**Screen of films with (0001) faces by surface energy**

This section looks for a crystal among 12 films with (0001) faces whose surface energy is 0.73 J/m², within 0.10 J/m². Candidates are calculated one after another with LDA in SIESTA.

Earlier calculations give the mean nearest-neighbour distance for every candidate, as listed here.

| candidate | crystal structure | film | mean nearest-neighbour distance (Å) |
|---|---|---|---|
| Cd(0001) | hcp | 13.2 Å | 2.9545 |
| Li5In4(0001) | P-3m1 | 8.8 Å | 2.8221 |
| Mg(0001) | hcp | 15.4 Å | 3.1296 |
| In3Ni2(0001) | P-3m1 | 10.6 Å | 2.5945 |
| CoNi2(0001) | CdI2 type | 18.0 Å | 2.3986 |
| GeO2(0001) | P3_121 | 11.2 Å | 1.7550 |
| RhRu2(0001) | CdI2 type | 13.2 Å | 2.6100 |
| Rh2O3(0001) | R-3c | 9.3 Å | 1.9540 |
| Sb(0001) | R-3m | 11.0 Å | 2.9183 |
| Si3N4(0001) | P6_3/m | 5.9 Å | 1.6593 |
| Na3P(0001) | P6_3/mmc | 13.2 Å | 2.8302 |
| Ni3Sn(0001) | P6_3/mmc | 6.3 Å | 2.4964 |

Earlier results for films with (0001) faces show that those with a larger mean nearest-neighbour distance mostly have a lower surface energy. This guides the choice of candidates. Starting with Ni3Sn(0001), the calculation gives 2.07 J/m². Since the value is above the target, a candidate with a larger mean nearest-neighbour distance is chosen: Mg(0001), at 3.1296 Å. Its result is 0.68 J/m². Here the search is complete. This is the crystal that matches 0.73 J/m².